Which of 16 crystals of space group I4mm has a formation energy of -2.6995 eV/atom, within 0.0900 eV/atom? To find out, we calculate the formation energy of one candidate after another with AM05 in SIESTA. For each candidate, the mean nearest-neighbour distance is already known from previous calculations. The values are:

```
candidate    mean nearest-neighbour distance (Å)
HfWO5                                     1.8638
Li2TlCuO2                                 2.0488
SrGa3Pt                                   2.6595
LaAl3Au                                   2.6679
BaHfCuO4                                  2.0832
LaGa3Pt                                   2.6258
MgGa3Pt                                   2.5939
BaGa3Pt                                   2.7143
KLi2CuO2                                  2.0111
WSiGe                                     2.6343
NaLi2CuO2                                 1.9424
RbLi2CuO2                                 2.0607
SrLi2TaNbO7                               2.0321
SrHfCuO4                                  2.0544
HfWS5                                     2.2712
HfSnPb2O6                                 2.1560
```

Earlier results for crystals of space group I4mm show that those with a larger mean nearest-neighbour distance mostly have a higher formation energy. This guides the choice of the next candidate.

The first candidate is RbLi2CuO2, and its formation energy comes out as -1.2511 eV/atom. To bring the value down, we go to a smaller mean nearest-neighbour distance. The candidate HfWO5, at 1.8638 Å, gives -2.6369 eV/atom. This crystal therefore meets the requirement, which completes the search.